At what pressure does HfGeO4 (P-4m2) reach a mean nearest-neighbour distance of 1.9396 Å, to within 0.0020 Å? To find out, we run PBE calculations in the unnamed code at several settings. You can choose from 0, 4, 8 and 16 GPa. Other settings cannot be run.

At 0 GPa, the first calculation comes out at 1.9554 Å. The current result is too high. It is known that pressure usually brings the atoms closer together, so the search continues with 8 GPa. This gives 1.9447 Å. The last step went the right way but not far enough, so we go further, to 16 GPa. It gives 1.9343 Å. The search ends without a match. The target 1.9396 Å lies between the results for 8 GPa and 16 GPa, which are neighbouring settings, but neither result is within the tolerance. The closest is 8 GPa, with 1.9447 Å. A straight line between the two results reaches the target at about 11.9 GPa.